At which biaxial strain in the (001) plane does the mean nearest-neighbour distance of Ba2HfTiO6 (P4/mmm) come to 2.1585 Å, within a tolerance of 0.0010 Å? This is established through calculations with HISS using the unnamed code. Results can be obtained at -1.5, -0.75, 0, +0.75 and +1.5 %, and at no other settings.

The search begins at +0.75 %, where the result is 2.1667 Å.

It is known that stretching a crystal usually moves its atoms apart. As the value at this stage is too high, the search proceeds to 0 %, which gives 2.1608 Å.

The last run approached the target but did not reach it. Continuing in the same direction, a calculation at −0.75 % returns 2.1551 Å.

The settings −0.75 % and 0 % are adjacent among those available, and the target of 2.1585 Å lies between their results, yet neither result falls within the tolerance. The closer of the two is 0 %, with 2.1608 Å. Linear interpolation between the two results places the target at about −0.30 %.